Among 14 crystals that contain hafnium, we looked for a crystal whose band gap came to 3.705 eV, to within 0.200 eV, running r2SCAN in GPAW for one candidate at a time. We already had the mean atomic mass for each candidate, as the table below shows.

| candidate | mean atomic mass (u) |
|---|---|
| Zr3HfC4 (C2/m) | 62.5 |
| LuHfAlO5 (Amm2) | 57.6 |
| MgHf2O5 (Cmcm) | 57.7 |
| HfSnO4 (P4/nbm) | 60.2 |
| Sr3HfPb2O9 (Cmmm) | 66.6 |
| ZrHfSiGe (Pmmm) | 92.6 |
| Ba4Zr2HfTiO12 (I4/mmm) | 57.5 |
| LuHfNO2 (Pmma) | 79.9 |
| HfSnSO2 (P4/mmm) | 72.3 |
| CsKHfH6O6 (R3) | 30.2 |
| HfTiPb2O6 (P4mm) | 73.7 |
| Hf3N4 (C2/m) | 84.5 |
| HfTaC2 (C2/m) | 95.9 |
| HfPbSb2S2 (P4mm) | 115.6 |

We relied on a trend from earlier results for crystals that contain hafnium: a higher mean atomic mass mostly came with a smaller band gap.

Our first calculation was for HfTaC2 and gave a band gap of 0.000 eV. The value was too low. Next came LuHfAlO5, a crystal with a lower mean atomic mass (57.6 u), and it gave 4.016 eV. From the last two results, a straight line gave about 60.6 u as the mean atomic mass to aim for. Among the remaining crystals HfSnO4 was closest, at 60.2 u, and it gave 3.723 eV. So HfSnO4 met the target, at 3.723 eV.